## Choosing among crystals that contain vanadium by formation energy

The task is to find, among 13 crystals that contain vanadium, a crystal whose formation energy is -2.3906 eV/atom. A deviation of 0.1000 eV/atom is allowed. The calculations use r2SCAN in VASP, one crystal after another. We already know the mean nearest-neighbour distance of every candidate from earlier calculations. The values are as follows.

\begin{tabular}{lr}
\hline
candidate & mean nearest-neighbour distance (Å) \\
\hline
V3Ge (Pm-3n) & 2.440 \\
Ta3VO10 (Amm2) & 1.821 \\
VTlF8 (Amm2) & 1.905 \\
V4CN3 (Cmmm) & 2.031 \\
Na2VO3 (Cmc2\_1) & 1.949 \\
NbV2SnO8 (Immm) & 1.970 \\
HfV4C3 (P6\_3/mmc) & 2.152 \\
NbV3Si4 (Pmmm) & 2.519 \\
TiTaV2O8 (Pm) & 1.918 \\
Ti2NbVO8 (C222) & 1.952 \\
Ti4VN5 (R-3m) & 2.101 \\
Ta2VMoO6 (R3) & 2.032 \\
TiVNiGe (Pmn2\_1) & 2.495 \\
\hline
\end{tabular}

To choose, we look at earlier results for crystals that contain vanadium. There, a higher formation energy mostly goes with a larger mean nearest-neighbour distance.

For TiTaV2O8, the first candidate, we get -2.9822 eV/atom.

This is too low. So we pick a crystal with a larger mean nearest-neighbour distance: Ta2VMoO6, with 2.032 Å. It gives -2.3764 eV/atom.

This crystal is the one we were looking for.